The task is to set the biaxial strain in the (11-20) plane so that the density of Al2SbAs (R3m) is 4.172 g/cm³, give or take 0.010 g/cm³. We use PBEsol+D3(BJ) calculations in SIESTA. Only the following settings are possible for the runs: -2, -1, 0, +1 and +2 %.

The first result, at 0 %, is 4.060 g/cm³. It is known that stretching a crystal usually lowers its density. The current value is too low, so the next setting was -1 %. This run gave 4.113 g/cm³.

We draw a straight line through the last two results. It meets the target at about -2.1 %. So we run at -2 %, the closest available setting, and get 4.166 g/cm³. This is within the tolerance, and the search is finished.